The question is which of 11 crystals of space group P3m1 that contain sulfur has a band gap of 0.4 eV, within 0.1 eV. The band gap is calculated with LDA in FLEUR, one candidate at a time. Before the calculations, the structures were relaxed with r2SCAN. The following table lists the candidates with their previously known mean atomic masses.

| candidate | mean atomic mass (u) |
|---|---|
| Zn5CdS6 | 52.64 |
| Cd4Se3S | 89.83 |
| AlAgS2 | 49.74 |
| Zn2CdHgSe2S2 | 83.23 |
| Zn2SeS | 60.45 |
| Hg4Se3S | 133.92 |
| MgZn2SeS2 | 49.69 |
| Hg2TeS | 140.21 |
| Mg2Cd4Se3S3 | 69.28 |
| ZnCdSeS | 72.21 |
| Mg3CdTeS3 | 51.14 |

The choice was guided by earlier results for crystals of space group P3m1 that contain sulfur, in which a higher mean atomic mass usually accompanied a smaller band gap.

The initial candidate, Hg2TeS, has a calculated band gap of 0.0 eV. Too low a value calls for a lower mean atomic mass, so Hg4Se3S, with 133.92 u, follows and gives 0.0 eV. The result lies below the target, and the search moves to a lower mean atomic mass. For Cd4Se3S (89.83 u) the calculation yields 0.4 eV. Its result meets the target of 0.4 eV within the tolerance, which identifies it as the crystal sought.